**How the share of P replaced by Sb can be chosen to give GaIn4P5 (Imm2) a set density**

For GaIn4P5 (Imm2), we look for the share of P replaced by Sb that brings the density to 5.637 g/cm³, allowing a deviation of 0.040 g/cm³, and we do so by running PBEsol calculations in VASP 6.6.1. Here the choice is limited: a run can be performed at 0, 40, 60, 80 and 100 %, and at no other setting.

The first run, at 60 %, gives 5.422 g/cm³.

That lies below the target. With only one run we do not yet know which way to move, so we add a run at 0 %, which yields 4.682 g/cm³.

A straight line through the last two runs reaches the target at about 77 %. The nearest available setting is 80 %, which gives 5.551 g/cm³.

That step moved the right way yet fell short, so the next run is at 100 %, further along, and it yields 5.662 g/cm³.

The result therefore lies close enough to the target of 5.637 g/cm³, and we stop after four runs.

To reach exactly 5.637 g/cm³, interpolation between the runs indicates a setting of about 95.5 %.